Search among films with (001) faces for a specified maximum atomic spin moment

Which of 10 films with (001) faces has a maximum atomic spin moment of 1.631 μB, within 0.090 μB? To answer this, candidates are calculated one after another using PBE in GPAW 26.7.0 with local orbitals. The candidates and their density of states near the Fermi level, as obtained in earlier calculations, are tabulated below.

\begin{tabular}{lrrr}
\hline
candidate & crystal structure & film & DOS within 0.2 eV of the Fermi level (states/eV per atom) \\
\hline
MnSi(001) & P2\_13 & 6.8 Å & 0.601 \\
Fe(001) & bcc & 5.7 Å & 1.385 \\
Co3Se4(001) & C2/m & 5.4 Å & 0.884 \\
Fe2CuAuBi2(001) & – & 8 Å, Bi at the surface & 1.090 \\
CoCu2(001) & I4/mmm & 16.9 Å & 0.871 \\
Mn2As(001) & P4/nmm & 6.3 Å & 1.231 \\
Fe2CuAuP2(001) & – & 8 Å, P at the surface & 1.136 \\
Fe2CuAuSb2(001) & – & 8 Å, Sb at the surface & 1.080 \\
Co2Ir(001) & C2/c & 4.2 Å & 1.267 \\
GaMo4S8(001) & F-43m & 14.7 Å & 0.452 \\
\hline
\end{tabular}

In earlier work on films with (001) faces, those with a higher density of states near the Fermi level were mostly found to have a larger maximum atomic spin moment. Candidates are picked with this in mind. A first calculation, for GaMo4S8(001), returns 0.169 μB. The result lies below the target. The next choice, CoCu2(001), has a higher density of states near the Fermi level of 0.871 states/eV per atom and gives 1.631 μB. This is the crystal that was sought, and the search ends here.